# Reaching a target shortest interatomic distance for Re (hcp) by adjusting the isotropic strain

In this example we search for a value of the isotropic strain. At that value, the shortest interatomic distance of Re (hcp) should be 2.665 Å, give or take 0.005 Å. We use PBEsol in the unnamed plane-wave code for every run. Keep in mind that only a few settings are available. They are -3, -2.5, -2, -1.5, -1, -0.5, 0, +0.5, +1, +1.5, +2 and +3 %.

We begin at 0 %. The first run gives 2.730 Å. The current value is too high. Here the physics helps, since stretching the lattice lengthens the bonds. The next setting is therefore -2 %. It gives 2.675 Å. A straight line through the two latest points crosses the target at roughly -2.36 %. So we go to -2.5 %, the nearest setting. This gives 2.662 Å. This result is within the tolerance. No more runs are needed.